For Ni6Pd (R-3), I'm looking for the shear strain between [1-100] and [0001] that gives a mean nearest-neighbour distance of 2.4772 Å ± 0.0007 Å, using MACE-MPA-0 in MACE. Calculations were possible at 0, +0.75, +1.5 and +2.25 %, and at no other settings.

At 0 % the result is 2.4904 Å.

The value from the first run is too high, and that run used the end setting of the range. So the only settings worth trying are on the opposite side. With +1.5 % the result is 2.4820 Å.

Drawing a straight line through the last two results puts the target near +2.36 %. I ran the nearest setting, +2.25 %, and got 2.4769 Å.

Good enough. The search ends here, after three runs in total.